### Tuning the transverse strain of Pd3P (Pnma) through the strain along [010] under uniaxial stress

Using PBEsol in VASP, we seek the strain along [010] under uniaxial stress for which the transverse strain of Pd3P (Pnma) comes to 0.325 %, allowing a tolerance of 0.060 %. Only the settings -1.6, -0.8, +0.8 and +1.6 % were available for the calculations, and any answer must be drawn from them.

Starting at −1.6 %, the calculation returns 0.621 %. The value so far was too high. Because a crystal that is stretched in one direction usually shrinks across it, the next run used +0.8 %, which gave −0.290 %. From the last two runs, a linear estimate puts the target at roughly −0.82 %. At −0.8 %, the closest setting available, the result is 0.303 %. The value is therefore acceptable, and the search concludes after three runs in total.